For Si6Ge7Sn (R3), the biaxial strain in the (0001) plane is sought at which the mean nearest-neighbour distance comes to 2.4483 Å (within 0.0020 Å). The runs use PET-OMat-S in UPET. Only the settings -1.6, -0.8, 0, +0.8 and +1.6 % are available for runs.

The first run, at +0.8 %, gives 2.4433 Å.

So far the value is too low, and stretching a crystal usually moves its atoms apart. Hence the next run uses +1.6 %. Result: 2.4482 Å. The target 2.4483 Å is met within the tolerance, and the search ends.